Locating a required formation energy among crystals that contain tin

Which of these 9 crystals that contain tin reaches a formation energy of -0.46 eV/atom, within 0.02 eV/atom? Candidates are calculated singly with PBE+D3(BJ) in the unnamed code.

Start from volume per atom, known for each candidate from earlier calculations.

```
candidate  structure  volume per atom (Å³)
SnTeS            R3m                 25.64
Sn4Se3S5          Pm                 23.74
Sn3SeS5         P3m1                 23.05
VMo2SnS8       P-6m2                 18.19
ReSnS4         P-6m2                 19.64
GeSn2Se6       P-31m                 24.65
SnPbO2         I-4m2                 18.88
TaSnSe2S2       P3m1                 21.52
TiSn3SeS7         Cm                 22.12
```

For crystals that contain tin, earlier results show that those with a larger volume per atom mostly have a higher formation energy, so the choice follows volume per atom.

Calculating Sn3SeS5 first yields a formation energy of -0.51 eV/atom.

The result is below the target, so we move to a larger volume per atom and take Sn4Se3S5, at 23.74 Å³. Result: -0.47 eV/atom.

This is the one looked for. It agrees with -0.46 eV/atom within the tolerance.